For Ti3VB4 (Pm), the aim was to find the biaxial strain in the (001) plane at which the mean nearest-neighbour distance came to 2.084 Å, to within 0.001 Å. This was done by calculations with PBE, using VASP. Only the settings 0, +1, +2 and +3 % were open to calculation.

A first run was made at 0 %. It gave 2.057 Å. So far the result had been too low. It is known that stretching a crystal usually moves its atoms apart. The search therefore moved to +1 %, and this gave 2.067 Å. By a linear estimate through the last two points, the target lay at about +2.7 %. At +3 %, the nearest setting that could be used, the result was 2.084 Å. It fell within the tolerance, so the search stopped at this point.